Among 15 crystals that contain selenium, I searched for one whose maximum zone-centre phonon frequency without LO shift equals 309.9 cm⁻¹ to within 6.0 cm⁻¹, using PBE calculations in Quantum ESPRESSO, one candidate at a time. Each candidate's mean atomic mass is known in advance, as shown in the table below.

```
candidate      structure  mean atomic mass (u)
Mg2ZnCdSe4            Pm                    68
Cd2TeSe            P-4m2                   108
ZnIn2Se4             I-4                    87
MnCdSe2              R3m                    81
Hg4Te3Se             R3m                   158
MnSe           rock salt                    67
Ca3SnSe            Pm-3m                    64
Y2Te2Se            P-6m2                   102
Mg3Zn2CdSe6         P3m1                    66
ZnBeSe2             P3m1                    58
CsRbAu2Se2          Amm2                   128
CuSbTeSe            P3m1                    98
NaAu3Se2           P-3m1                   129
CdSe         zinc blende                    96
Zn2Cd2TeSe3         Pmm2                    90
```

I picked the next candidate using a trend seen in earlier results for crystals that contain selenium, where those with a higher mean atomic mass mostly have a lower maximum zone-centre phonon frequency without LO shift.

1. Starting with Zn2Cd2TeSe3, I obtain 195.4 cm⁻¹.
2. The value is below the target. Moving to a lower mean atomic mass, I calculated ZnBeSe2, whose mean atomic mass is 58 u, and found 493.1 cm⁻¹.
3. A linear estimate from the last two points gives a mean atomic mass of about 78 u, so I chose MnCdSe2, whose mean atomic mass of 81 u is the nearest among the remaining candidates. This gives 204.4 cm⁻¹.
4. From a linear estimate based on the last two results, the target corresponds to a mean atomic mass near 73 u. The closest remaining candidate is Mg2ZnCdSe4, with 68 u. Its result is 280.0 cm⁻¹.
5. Drawing a straight line through the two most recent results gives a mean atomic mass of roughly 63 u. I therefore calculated Ca3SnSe (64 u), the nearest candidate left, and obtained 309.4 cm⁻¹.

This crystal is therefore the one I was looking for.